Searching crystals of space group P4/mmm for a wanted formation energy

Which of these 11 crystals of space group P4/mmm has a formation energy of -1.0490 eV/atom, within 0.1000 eV/atom? I calculated the formation energy one candidate at a time with HSE06 in the unnamed plane-wave code.

Each candidate's mean atomic mass is already available. The list:

```
candidate  mean atomic mass (u)
NbRhIr2                   145.1
Pt2B                      133.7
Al4CoNi3                   42.9
LuYAl2O6                   41.4
CaYFe2O5                   35.6
InCu2Au                   109.7
BaNaZr2O6                  43.9
CdPbS2                     95.9
Ti2AlRu3                   71.0
V3Mo                       62.2
SrCdO2                     58.0
```

Among crystals of space group P4/mmm, a higher mean atomic mass has mostly gone with a higher formation energy in earlier results, so the search uses that as a guide. The first run is for NbRhIr2: -0.7630 eV/atom. The result is above the target, so the next candidate should have a lower mean atomic mass. InCu2Au has 109.7 u and comes out at -0.1166 eV/atom. Against the rule of thumb, InCu2Au moved away from the target. Mean atomic mass is a guide, not the whole story. Since the result is above the target, I picked Ti2AlRu3, whose mean atomic mass is lower, at 71.0 u. It came out at -1.0065 eV/atom. So this crystal is the one, and no further candidates need checking.